We look for a density of states near the Fermi level of 0.23 states/eV per atom, within 0.02 states/eV per atom, among 9 crystals that contain sulfur. Each candidate gets its own rev-vdW-DF2 calculation in VASP. These calculations start from structures already relaxed with r2SCAN+D3(BJ).

Each candidate's mean atomic mass is already available. The table shows it:

| candidate | structure | mean atomic mass (u) |
|---|---|---|
| TiSnSe3S | P3m1 | 72.59 |
| ReMoSeS3 | Pm | 76.22 |
| ReWS4 | P-6m2 | 83.05 |
| Nb3SeS5 | R3 | 57.55 |
| SnTeS | R3m | 92.79 |
| NbWS4 | P-6m2 | 67.50 |
| Ti3SeS5 | R3 | 42.54 |
| HfWS4 | P-6m2 | 81.76 |
| ReTeS | R3m | 115.29 |

We rely on a trend seen in crystals that contain sulfur. There, the density of states near the Fermi level is mostly higher when the mean atomic mass is higher. The trend applies only to crystals that contain sulfur.

The first candidate is TiSnSe3S. Its density of states near the Fermi level comes out at 0.13 states/eV per atom. The result is below the target, so we pick a crystal with a higher mean atomic mass. This is HfWS4, with 81.76 u. It yields 0.22 states/eV per atom. The result matches the target within the tolerance. The search ends with this crystal after two runs.